### A crystal with the wanted bulk modulus among crystals that contain lutetium

This report tracks a search among 9 crystals that contain lutetium for a bulk modulus of 31.6 GPa within 1.0 GPa, using r2SCAN in the unnamed code, one candidate per run. Earlier calculations give the following mean nearest-neighbour distance for the candidates:

```
candidate  structure  mean nearest-neighbour distance (Å)
LiLuRhSb       F-43m                                 2.83
Lu4SeS3        Pm-3m                                 2.71
LuWO4           Cmmm                                 1.99
LuIn3C3     P6_3/mmc                                 2.30
LuSe       rock salt                                 2.80
LuS        rock salt                                 2.68
Lu4Se3S        Pm-3m                                 2.77
KLuTe2          R-3m                                 3.16
Lu2SeS        P4/mmm                                 2.74
```

Earlier results show that for crystals that contain lutetium the mean nearest-neighbour distance and the bulk modulus mostly move in opposite directions: a larger mean nearest-neighbour distance, a lower bulk modulus. The choice follows this rule.

LiLuRhSb comes first and gives 110.3 GPa. Too high. We move to a larger mean nearest-neighbour distance and take KLuTe2 (3.16 Å), which gives 31.6 GPa. This crystal fits the target within tolerance, so the search stops here.